We search 8 crystals of the NiAs type for a volume per atom of 17.933 Å³, within 0.300 Å³. The calculations use PET-OMAD-S in UPET. One candidate is done at a time. The table gives the mean atomic mass, known for all candidates.

| candidate | mean atomic mass (u) |
|---|---|
| BP | 20.9 |
| SiGe | 50.4 |
| SiPb | 117.6 |
| PdBi | 157.7 |
| NbCu | 78.2 |
| ZnPt | 130.2 |
| TiSi | 38.0 |
| SiSn | 73.4 |

Among crystals of the NiAs type, earlier results link the two properties. When the mean atomic mass is higher, the volume per atom is mostly larger. The choice follows this. The search begins with SiSn, whose volume per atom is 22.142 Å³. The last result is too high. So a crystal with a lower mean atomic mass is next: TiSi, with 38.0 u. It gives 14.608 Å³. By a linear estimate the target lies at a mean atomic mass near 53.6 u. Among those left, SiGe is closest (50.4 u). Its result: 17.585 Å³. After three runs, no crystal was found. The wanted crystal should have a mean atomic mass from 50.4 u to 73.4 u. This follows from the results and from the rule that guided the search. None of the remaining candidates falls in that window. The nearest value came from SiGe: 17.585 Å³.